Calculations with PBEsol in GPAW determine the strain along [010] under uniaxial stress that brings the volume per atom of Ge2N2O (Cmc2_1) to 14.07 Å³ within 0.01 Å³. Runs are possible only at 0, +1, +2 and +3 %.

Starting at +2 %, the result is 14.18 Å³. +1 % comes next, because the value is too high and stretching a crystal usually gives it more volume. It yields 14.07 Å³. The search is complete after two runs, as this result lies within tolerance.